Runs with LDA in CP2K were made to find the biaxial strain in the (0001) plane at which AlP (wurtzite) had a volume per atom of 19.3 Å³, within 0.1 Å³. Only the settings -2.25, -1.5, -0.75 and 0 % were available for the runs.

The first run, at 0 %, gave 20.0 Å³. At this point the result was too high. It is known that stretching a crystal usually gives it more volume. The search therefore moved to -0.75 %, which gave 19.8 Å³. The last two runs, joined by a straight line, pointed to about -2.63 %. At -2.25 %, the closest available setting, the result was 19.3 Å³. This met the tolerance, and no further runs were needed. In total, three runs were made.